Searching crystals that contain strontium for a crystal with the minimum direct gap I need

Out of 9 crystals that contain strontium, which one has a minimum direct gap of 1.824 eV within 0.100 eV? Candidates are calculated one at a time with LDA in GPAW to answer this. These calculations start from structures that had already been relaxed with HSE06. Each candidate comes with a known mean atomic mass, listed here.

```
candidate   structure  mean atomic mass (u)
BaSrPb2O6        Imm2                    74
BaSrScSbO6         R3                    49
SrAlGaSe4      P4/nbm                    71
SrCaO2           R-3m                    40
BaSrSnO4       Cmc2_1                    58
Sr2SnO4          Cmce                    51
SrZnAsF        P4/nmm                    62
BaSrScBiO6         R3                    57
SrTiO3         I4/mcm                    37
```

Earlier results for crystals that contain strontium show that those with a higher mean atomic mass mostly have a smaller minimum direct gap, which helps guide the choice of the next candidate.

The first candidate is BaSrSnO4, and its minimum direct gap comes out at 2.803 eV. That is too high, so the next candidate should have a mean atomic mass that is higher: SrAlGaSe4, with 71 u. It gives 1.919 eV. That matches the target of 1.824 eV, and the search ends after two runs.